**Finding the pressure that gives Mo (bcc) a chosen density**

We want to find the pressure at which Mo (bcc) has a density of 10.80 g/cm³, give or take 0.05 g/cm³. To get there we run r2SCAN calculations in the unnamed plane-wave code. The settings we can run are -2, -1, 0, 0.9, 2.1, 9, 15, 22.5 and 30 GPa, and those are the only ones available to us.

At 0 GPa, our first calculation comes out at 10.19 g/cm³. The value so far is too low. We know that pressure raises the density, so the next setting should be on the side this points to. That is 9 GPa, and it gives 10.51 g/cm³. A straight line through the two most recent points crosses the target at about 17.16 GPa. Running at the nearest setting, 15 GPa, gives 10.71 g/cm³.

Closer, but not there yet. Going further, to 30 GPa, gives 11.16 g/cm³. We know the answer lies somewhere between 15 GPa and 30 GPa. So we pick 22.5 GPa in that range and get 10.94 g/cm³. So the search ends without a setting that works. The results for 15 GPa and 22.5 GPa sit on either side of 10.80 g/cm³, and each is outside the tolerance. Of the two, 15 GPa comes closest, with 10.71 g/cm³. Drawing a straight line between them, we would reach the target at roughly 17.93 GPa.

Laid out in order, the runs look like this.

| pressure (GPa) | density (g/cm³) |
|---|---|
| 0 | 10.19 |
| 9 | 10.51 |
| 15 | 10.71 |
| 30 | 11.16 |
| 22.5 | 10.94 |